Search of crystals that contain indium by transverse speed of sound

Among 13 crystals that contain indium, which one has a transverse speed of sound of 2.27 km/s, within 0.08 km/s? Calculations with PET-OMAD-S in UPET 0.3.1 check one candidate at a time. We already have the volume per atom of each candidate from earlier calculations. They are listed below.

<table>
<tr><th>candidate</th><th>volume per atom (Å³)</th></tr>
<tr><td>YIn3N4 (Pm-3m)</td><td>13.1</td></tr>
<tr><td>Al2In6AsP7 (P3m1)</td><td>24.4</td></tr>
<tr><td>Ga5InAs5N (P3m1)</td><td>21.6</td></tr>
<tr><td>Ga2InAs2N (P3m1)</td><td>20.3</td></tr>
<tr><td>InBSb2 (R3m)</td><td>25.1</td></tr>
<tr><td>In3BAs2P2 (Pmm2)</td><td>22.5</td></tr>
<tr><td>Al2In4Sb2AsP3 (Cm)</td><td>26.6</td></tr>
<tr><td>Al2InBiAs2 (P3m1)</td><td>27.0</td></tr>
<tr><td>Al4GaInAs4P2 (Pmm2)</td><td>22.8</td></tr>
<tr><td>In2O3 (R-3c)</td><td>12.8</td></tr>
<tr><td>AlIn4As5 (I-4m2)</td><td>27.1</td></tr>
<tr><td>Sc3Ga2InN6 (C2/m)</td><td>10.8</td></tr>
<tr><td>Sc3InN (Pm-3m)</td><td>17.2</td></tr>
</table>

The rule for crystals that contain indium is simple. A larger volume per atom mostly comes with a lower transverse speed of sound. So volume per atom guides the search. Start with In3BAs2P2. The result is 2.53 km/s. This is too high, so we need a larger volume per atom. Al2In6AsP7 has 24.4 Å³. Its result is 2.69 km/s. Al2In6AsP7 went the wrong way, against the rule of thumb. The volume per atom alone does not decide the result. We continue. As the last result is too high, AlIn4As5, with a larger volume per atom (27.1 Å³), was calculated next and gave 2.22 km/s. This crystal fits. The search stops here.